We want to find, among 10 crystals that contain tellurium, a crystal with a shear modulus of 21.98 GPa, allowing 0.30 GPa either way. The shear modulus is calculated for one candidate after another with rev-vdW-DF2 in CP2K. Before we start, it helps to look at the volume per atom of each candidate, which is known from earlier calculations.

```
candidate   structure  volume per atom (Å³)
Pb2TeSe        P4/mmm                33.330
Sn2TeS         P4/mmm                30.015
ScGe2SbTe5        R3m                31.139
SrTe        rock salt                37.402
Cd2TeS         P4/mmm                24.896
Sc4GeTe7        P-3m1                29.779
Ca3Te2Se        P-6m2                30.363
WMo3Te8          Imm2                26.521
Sb2Te2S           R3m                30.150
Pb4Te3S         Pm-3m                34.135
```

Earlier results for crystals that contain tellurium show that those with a larger volume per atom mostly have a lower shear modulus. We can use this to guide our choice.

We start with Sb2Te2S. The calculation gives 25.77 GPa.

The result is above the target. Following the rule of thumb, we move to a larger volume per atom and choose Pb2TeSe (33.330 Å³), which gives 24.90 GPa.

To bring the value down toward the target, we try SrTe, with a larger volume per atom of 37.402 Å³. The result is 21.83 GPa.

We are now close enough to the target of 21.98 GPa, and this crystal is the one we wanted.